The task is to find which of 14 crystals that contain scandium has a band gap of 2.09 eV, within 0.20 eV. The band gap is calculated for one candidate at a time with PBEsol in GPAW.

For each candidate, the formation energy is already known from earlier calculations:

| candidate | formation energy (eV/atom) |
|---|---|
| LaSc3Bi2O9 (Cm) | -2.671 |
| Sc2GeTe2Se2 (Imm2) | -0.988 |
| ScZnAu6 (P4/mmm) | -0.334 |
| ScInSe3 (P6_3/mmc) | -0.948 |
| ScNbGe4 (I422) | -0.238 |
| LuY2ScO6 (Cm) | -3.526 |
| ScPt5 (P6/mmm) | -0.457 |
| ScTaH2 (Pmmm) | -0.352 |
| LuScTi2O7 (C2/c) | -3.338 |
| ScGaO3 (R3c) | -2.739 |
| Sc5InN6 (Cmmm) | -1.677 |
| Sc2GaInSe6 (P-6m2) | -0.907 |
| ScIn3O6 (R32) | -2.114 |
| ScTa2InO8 (Cm) | -2.679 |

In crystals that contain scandium, the band gap is mostly smaller when the formation energy is higher, as earlier results show. The search uses this trend to pick candidates.

1. The first run, for ScPt5, yields a band gap of 0.00 eV.
2. With the value too low, ScIn3O6 follows, with a lower formation energy of -2.114 eV/atom. It yields 2.17 eV.

That is within the tolerance, which ends the search with this crystal.